**TiSnS4 (single layer): mean nearest-neighbour distance against biaxial strain in its plane**

This search varies the biaxial strain in its plane for TiSnS4 (single layer). The target is a mean nearest-neighbour distance of 2.474 Å, give or take 0.002 Å. The calculations use PET-MAD-S 1.6 in UPET 0.3.1. Runs are possible only at -2.4, -1.2, 0, +1.2 and +2.4 %.

The search begins with a run at +1.2 %, which gives 2.482 Å. The value so far is too high. We know that stretching a crystal usually moves its atoms apart. This points to 0 % as the next setting. It gives 2.473 Å. This result meets the target. The search stops after two runs. By interpolation, the value would be exactly 2.474 Å at about +0.13 %.